Calculations with MACE-MPA-0+D3(BJ) in MACE determine the pressure that brings the lattice parameter a of WSe2 (P6_3/mmc) to 3.270 Å within 0.003 Å. The available settings are limited to 0, 1.5, 3 and 6 GPa.

The first run, at 0 GPa, gives 3.288 Å. Current value: too high. Because pressure usually shortens the lattice parameters, the search moves to 3 GPa and obtains 3.256 Å. A straight line through the last two results points to about 1.7 GPa. The nearest setting, 1.5 GPa, gives 3.271 Å. That matches 3.270 Å within tolerance, and the search stops here, after three runs.